### Selection from crystals of space group Cm by band gap

This search targets a band gap of 0.899 eV, within 0.100 eV, among 17 crystals of space group Cm. Each candidate is calculated separately with PBEsol in Quantum ESPRESSO. The mean atomic mass of each candidate is already known and listed below.

| candidate | mean atomic mass (u) |
|---|---|
| Cd5PbTeSeS4 | 92.0 |
| Cs4As3Cl3 | 86.3 |
| MgHfAl4N6 | 32.9 |
| Al3Ga2AsP4 | 41.9 |
| Nb2B2SO7 | 29.3 |
| KZrTiSnO6 | 39.3 |
| Cs4LiV2AgO8 | 54.8 |
| MgZn7O8 | 38.1 |
| FeCoPd4 | 90.1 |
| TaNb3N5 | 58.9 |
| Al2Ga3As3P2 | 55.0 |
| AlGa2In2BAs6 | 71.4 |
| YScB4N6 | 21.8 |
| Y3Al2InN6 | 43.3 |
| Hf7TiC5 | 104.4 |
| Zn4Al5Au | 59.3 |
| Mg6TeSe2S3 | 44.0 |

Guided by earlier results for crystals of space group Cm, in which the band gap is mostly smaller where the mean atomic mass is higher, the search proceeds accordingly.

The search begins with KZrTiSnO6. Its calculated band gap is 0.000 eV. This is too low, so a crystal with a lower mean atomic mass follows: YScB4N6, with 21.8 u. It gives 2.028 eV. A linear estimate from the last two results places the target near a mean atomic mass of 31.5 u. The closest remaining candidate, MgHfAl4N6 at 32.9 u, yields 3.603 eV. Contrary to the expected trend, MgHfAl4N6 moves the result away from the target. The mean atomic mass is clearly not the whole story. To lower the result, the search moves to a higher mean atomic mass with MgZn7O8 (38.1 u), which gives 0.955 eV. This is the crystal sought, and the search ends after four runs.